The aim is to find the share of S replaced by Se at which the mean nearest-neighbour distance of TaCu3S4 (P-43m) comes to 2.4695 Å, within 0.0060 Å. Calculations with PBE in VASP are used for this. Runs can be carried out at the following settings only: 0, 25, 50, 75 and 100 %.

The search begins at 50 %, with a result of 2.3680 Å.

The value is too low, but a single run does not indicate the direction. A second run at 100 % gives 2.4664 Å. Since this is within the tolerance, the search is closed, having taken two runs in total.